The aim is to identify, among 15 crystals of three elements, one with a mean nearest-neighbour distance of 1.6586 Å within 0.0200 Å, and to this end the candidates are calculated one at a time with MACE-MPA-0 in MACE 0.3.16.

Each candidate's mean atomic mass is available beforehand and is given in the following table.

<table>
<tr><th>candidate</th><th>mean atomic mass (u)</th></tr>
<tr><td>Mn2AlCu (Pmmm)</td><td>50.10</td></tr>
<tr><td>AlCo2Rh (R-3m)</td><td>61.94</td></tr>
<tr><td>LiPS2 (P-3m1)</td><td>25.51</td></tr>
<tr><td>Hf4C3O (R-3m)</td><td>95.75</td></tr>
<tr><td>SrNi2As2 (P4/nmm)</td><td>70.97</td></tr>
<tr><td>Pt2SiGe (P4/mmm)</td><td>122.72</td></tr>
<tr><td>SrHfO2 (R3m)</td><td>74.53</td></tr>
<tr><td>NiPd2Si6 (Immm)</td><td>48.89</td></tr>
<tr><td>In7As2P5 (R3m)</td><td>79.18</td></tr>
<tr><td>CdCuS2 (P-4m2)</td><td>60.02</td></tr>
<tr><td>ZrSi3O8 (R3m)</td><td>25.29</td></tr>
<tr><td>K2AgBi (Cmcm)</td><td>98.76</td></tr>
<tr><td>Na3WN3 (Cc)</td><td>42.12</td></tr>
<tr><td>Sn4TeO7 (Pmm2)</td><td>59.54</td></tr>
<tr><td>AgAsS2 (R-3m)</td><td>61.73</td></tr>
</table>

Earlier results for crystals of three elements show that those with a higher mean atomic mass mostly have a larger mean nearest-neighbour distance, and this trend guides the choice of candidates. The first candidate is Hf4C3O, and its mean nearest-neighbour distance is calculated to be 2.2592 Å. Since this is too high, a crystal with a lower mean atomic mass is taken next: Mn2AlCu, with a mean atomic mass of 50.10 u, which gives 2.6128 Å. With Mn2AlCu, the result moves away from the target rather than towards it, indicating that the mean atomic mass is not the whole story. The search continues with the remaining candidates. With the value too high, the next choice is ZrSi3O8, which has a lower mean atomic mass of 25.29 u and gives 1.6480 Å. It follows that this is the crystal being looked for, found after three runs.